**Search over pressure for a specified volume per atom of GaInO3 (C2/m)**

This memo sets out a search for the pressure giving GaInO3 (C2/m) a volume per atom of 11.30 Å³ within 0.03 Å³, using PBEsol calculations in VASP 6.6.1. Runs are limited to 0, 2, 4, 6 and 8 GPa, and no intermediate settings are available.

The initial run was made at 6 GPa and gave 11.15 Å³. Because pressure lowers the volume per atom, a value that is too low points towards 4 GPa. That setting is run next and yields 11.29 Å³. That lies within tolerance, and no further runs are needed.